For In8TeSe6S (Cm), the biaxial strain in the (100) plane is sought that gives a minimum direct gap of 0.381 eV to within 0.030 eV. Each setting is evaluated with PBE+D3(BJ) in the unnamed plane-wave code. Because the runs were restricted to -1.6, -0.8, 0 and +0.8 %, intermediate settings are not considered here.

Starting at 0 %, the calculation returns 0.303 eV. The value is too low. Since one run alone does not indicate the direction, a second calculation follows at −0.8 %, yielding 0.443 eV. The target 0.381 eV falls between the results for −0.8 % and 0 %, which are adjacent settings. Both miss the tolerance. Closest: −0.8 %, at 0.443 eV. A straight line between the two results crosses the target near −0.45 %.